## Finding the right pressure for a target lattice parameter a of Ca2ZnN2 (I4/mmm)

Using PBEsol in Quantum ESPRESSO, we search for the pressure that gives Ca2ZnN2 (I4/mmm) a lattice parameter a of 3.490 Å, within a tolerance of 0.009 Å. Keep in mind that the runs are limited to 0, 4, 8 and 16 GPa.

The first run, at 0 GPa, gives 3.542 Å.

We are too high at the moment. Recall that pressure usually shortens the lattice parameters. Following that, we try 8 GPa next, which gives 3.439 Å.

A linear estimate from the last two points puts the target near 4.0 GPa, so we run at 4 GPa, the closest setting, and get 3.486 Å.

That meets the target, so we stop after three runs.

The following table gathers the runs discussed above and keeps the order in which they were run.

```
pressure (GPa)  a (Å)
0               3.542
8               3.439
4               3.486
```